### Screening crystals of space group Cm for a target band gap

Using PBEsol in Quantum ESPRESSO, the band gap is calculated for candidates from 15 crystals of space group Cm in turn until one lies within 0.1 eV of 2.8 eV. All structures had previously been relaxed with PBE.

Each candidate's mean atomic mass is known beforehand and is given in the table below.

```
candidate    mean atomic mass (u)
NbSiC2                      36.25
AlGaIn3Sb5                 105.00
Al3GaB2As6                  51.82
Al4GaInN6                   31.38
AlGa4P5                     46.07
GeSn6C5                     70.41
ZnCdSn2O6                   51.12
Ta5WC2N4                    97.39
Cs4Sb3P3                    98.98
Ta5NbC2N4                   89.81
ScAl2GaN4                   28.08
Al6Sb3AsP2                  55.34
Na2LiC3N3O3                 14.91
AlGa3InN5                   42.10
TaNb2AsP2                   83.94
```

The candidates are crystals of space group Cm. For such crystals of space group Cm, earlier results link a higher mean atomic mass with a smaller band gap in most cases. The choice relies on this link.

1. The first calculation, for AlGa4P5, yields a band gap of 1.5 eV.
2. The value falls short of the target, so the search moves to a lower mean atomic mass. Na2LiC3N3O3, at 14.91 u, gives 4.5 eV.
3. Joining the two most recent results by a straight line indicates a mean atomic mass of about 32.57 u. Among those left, Al4GaInN6 (31.38 u) lies nearest and gives 2.1 eV.
4. On a linear estimate, the target corresponds to a mean atomic mass of about 26.58 u. Among the candidates not yet tried, ScAl2GaN4 is closest with 28.08 u. Its result is 2.9 eV.

This is within the tolerance. The search ends after four runs with this crystal.